To find a crystal among 16 crystals of space group P-6m2 with a minimum direct gap of 0.48 eV to within 0.08 eV, sequential optB86b-vdW calculations were carried out in VASP 6.6.1.

The mean atomic mass, already known for every candidate, is listed in the following table.

```
candidate	mean atomic mass (u)
AlBPN	20.7
AlBN2	16.5
YHSe	56.3
Ca2ZnO3	32.3
B2PN	16.7
Li6AsP	18.4
BN	12.4
GaBPN	31.4
Mg2ZnO3	27.0
GaInTe2	109.9
AlB3N4	14.4
GaInSe2	85.6
WMoSe2S2	83.6
GaInS2	62.2
InBPN	42.7
BP	20.9
```

Among crystals of space group P-6m2, a higher mean atomic mass had mostly gone with a smaller minimum direct gap in earlier results, and this was used to select the next candidate. For Li6AsP, calculated first, the minimum direct gap came out as 2.10 eV. This result was too high, so a crystal with a higher mean atomic mass was taken next: GaInS2, with 62.2 u, gave 1.00 eV. From a straight line through the two latest results, the target was expected near a mean atomic mass of 82.9 u. We therefore calculated WMoSe2S2, with 83.6 u, and obtained 0.64 eV. A linear estimate from the last two results indicated a mean atomic mass of about 93.1 u. The nearest remaining candidate, GaInSe2 (85.6 u), yielded 0.42 eV. This crystal was therefore identified as the one sought, and the search ended after four runs.